### Finding the strain along [1-100] under uniaxial stress that gives Bi2Te2Se (R3m) the wanted volume per atom

Let's find which strain along [1-100] under uniaxial stress brings the volume per atom of Bi2Te2Se (R3m) to 31.935 Å³, within 0.010 Å³. The calculations use PET-OMat-S+D3(BJ) in UPET. Runs exist for -1.6, -0.8, 0, +0.8 and +1.6 %. Those are the only settings we can pick from.

Starting at -1.6 %, the result is 31.857 Å³.

The value so far is too low. We know that stretching a crystal usually gives it more volume, so the next setting should lie on the side that corrects this. That points to -0.8 %, which gives 31.928 Å³.

That meets the target of 31.935 Å³ within the tolerance. The search took two runs in total.